# Choosing the biaxial strain in the (001) plane that gives NbCoSb (half-Heusler) a wanted Fermi velocity

The task is to find the biaxial strain in the (001) plane that gives NbCoSb (half-Heusler) a Fermi velocity of 2.063 ×10⁵ m/s. The result may differ from the target by 0.006 ×10⁵ m/s. Each run uses PBEsol in VASP. The available settings are limited to 0, +0.8, +1.6 and +2.4 %.

We begin with a run at 0 %. This gives 2.082 ×10⁵ m/s.

With the starting setting at the edge of what is available and its result above the target, the search can only proceed in one direction. It moves to +1.6 %, where the calculation returns 2.021 ×10⁵ m/s.

The last two runs define a straight line. That line meets the target at about +0.50 %. The next run is at the nearest available setting, +0.8 %, and gives 2.052 ×10⁵ m/s.

Settings 0 % and +0.8 % sit next to each other in the range. Their results bracket the target of 2.063 ×10⁵ m/s. Yet both are outside the tolerance. We report +0.8 % as the closest, with 2.052 ×10⁵ m/s. A linear estimate between them gives about +0.51 %.

Here is the complete list of runs described above. They appear in the order in which they were carried out.

```
strain (%)  mean Fermi velocity (×10⁵ m/s)
0                                    2.082
1.6                                  2.021
0.8                                  2.052
```